# Search for a given maximum zone-centre phonon frequency without LO shift among crystals of two elements

The question addressed here is which of 16 crystals of two elements has a maximum zone-centre phonon frequency without LO shift of 252.34 cm⁻¹, within 10.00 cm⁻¹. The maximum zone-centre phonon frequency without LO shift is calculated for one candidate at a time with PBEsol in VASP. The table below lists the mean nearest-neighbour distance of every candidate, taken from earlier calculations.

| candidate | structure | mean nearest-neighbour distance (Å) |
|---|---|---|
| CaCl2 | Pbcn | 2.713 |
| Si7Ge | Amm2 | 2.357 |
| Au3Sn | Fm-3m | 2.897 |
| MgHg | CsCl type | 2.977 |
| Ni3O2 | R-3m | 1.768 |
| MoP | I4_1md | 2.439 |
| PtRh | R-3m | 2.720 |
| Li3Ga2 | R-3m | 2.638 |
| SnTe2 | Fd-3m | 2.979 |
| HfCo2 | cubic Laves | 2.527 |
| BaSe3 | P-42_1m | 2.630 |
| Co3Pd | Imm2 | 2.482 |
| SrNi5 | P6/mmm | 2.487 |
| Al2Mo | P4/mmm | 2.646 |
| CuPd | CsCl type | 2.566 |
| SrCl2 | fluorite | 2.995 |

Prior results for crystals of two elements suggest that the maximum zone-centre phonon frequency without LO shift is mostly lower where the mean nearest-neighbour distance is larger, and the search makes use of this relation.

The search begins with MoP, for which the calculation gives 438.31 cm⁻¹.

Since the value exceeds the target, the search turns to a crystal with a larger mean nearest-neighbour distance, namely Au3Sn (2.897 Å). The result is 108.98 cm⁻¹.

The last two results, taken along a straight line, suggest a mean nearest-neighbour distance near 2.698 Å. Among those not yet calculated, CaCl2 comes closest at 2.713 Å. Its result is 252.51 cm⁻¹.

With this value the search is complete, as this crystal meets the requirement.